The volume per atom of TiNbCu3 (I4mm) should reach 13.949 Å³, within 0.020 Å³. The pressure needed for this is found by PET-OMat-S calculations in UPET 0.3.1. The available settings are limited to 0, 1.5, 3 and 4.5 GPa.

We start at 0 GPa and obtain 14.227 Å³. Because pressure lowers the volume per atom, a value that is too high points to the next setting, 3 GPa. It gives 13.946 Å³. With 13.946 Å³ at 3 GPa, the search ends after two runs. Interpolation between the runs places exactly 13.949 Å³ at about 2.97 GPa.